Here the task is to tune the share of P replaced by As until the volume per atom of InP (wurtzite) is 26.70 Å³, within 0.07 Å³. The runs are done with GFN1-xTB in tblite. The settings you can choose from are 0, 25, 50, 75 and 100 %, and nothing in between can be run.

The first run, at 100 %, gives 28.10 Å³. Our first run sat at the end of the range of settings, and its value came out too high. Only settings on one side remain, so we try 50 % next, which gives 27.24 Å³. From a straight line through the last two points, the target should lie near 19 %. The closest setting we can use is 25 %, and there the result is 26.95 Å³. Drawing a straight line through the last two results, we expect the target at about 3 %. We run at the closest available setting, 0 %, and get 26.71 Å³. This is within the tolerance, so the search ends here.